For CO2 (Pnma), the band gap is to reach 7.344 eV, within 0.005 eV. The pressure needed for this is found with r2SCAN calculations in VASP. The structures used here come from an earlier relaxation with HSE06+D3. Values can be obtained at 0, 0.5, 1, 1.5 and 2 GPa, but not in between.

The first setting is 0 GPa. It gives 7.260 eV.

The opening run used the extreme setting at one end. Its result was too low. So the search moves inward to 1 GPa. This gives 7.314 eV.

A straight line through the last two runs reaches the target at about 1.56 GPa. The nearest setting available is 1.5 GPa. It gives 7.341 eV.

With this, the target is reached. Three runs were needed in total.